Sought: the biaxial strain in the (0001) plane at which BN (P6_3/mmc) has a density of 2.24 g/cm³, within 0.01 g/cm³. Calculated with GFN1-xTB in tblite. The settings open to calculation are -0.75, 0, +0.75 and +1.5 %, and no others.

First run at +0.75 %: 2.21 g/cm³. The value so far is too low. Since stretching a crystal usually lowers its density, the next run uses -0.75 %, which gives 2.27 g/cm³. A straight line through the last two runs reaches the target at about 0.00 %. The nearest available setting, 0 %, gives 2.24 g/cm³. That is close enough to the target, so the search stops here.

The runs, in the order in which they were carried out, are as follows.

```
strain (%)  density (g/cm³)
0.75                   2.21
-0.75                  2.27
0                      2.24
```